The question here is which of 12 crystals that contain sulfur has a mean nearest-neighbour distance of 2.369 Å, to within 0.030 Å. We calculate the mean nearest-neighbour distance for one candidate at a time with r2SCAN in VASP 6.6.1. Below, each candidate is listed with its known mean atomic mass.

```
candidate     structure  mean atomic mass (u)
Be4CdSe3S2        I-4m2                    45
Pb6SeS5           P-6m2                   124
ReWMoS9            P3m1                    63
Zn2Pb3Se2S3          Cm                   101
ZnHgSeS            Pmm2                    94
Li4Cd2GeSnS8         Pm                    44
ZnAg2SnS4        Pmn2_1                    66
Cd2Hg2Te2SeS       Pmm2                   124
La2BeSb2S         P-6m2                    94
LiSbS2         I4_1/amd                    48
AuAsS              Pnma                   101
Pb2SeS           Pmn2_1                   131
```

Previous results for crystals that contain sulfur point to a trend: a higher mean atomic mass mostly comes with a larger mean nearest-neighbour distance. The search follows this trend.

A first calculation, for Zn2Pb3Se2S3, yields a mean nearest-neighbour distance of 2.491 Å.

Since the value is too high, a crystal with a lower mean atomic mass comes next. That is ZnHgSeS, at 94 u, and it yields 2.440 Å.

The result is too high. Choosing a lower mean atomic mass, we take ZnAg2SnS4, whose mean atomic mass is 66 u, and get 2.393 Å.

That makes this the crystal we were after, and the search is complete.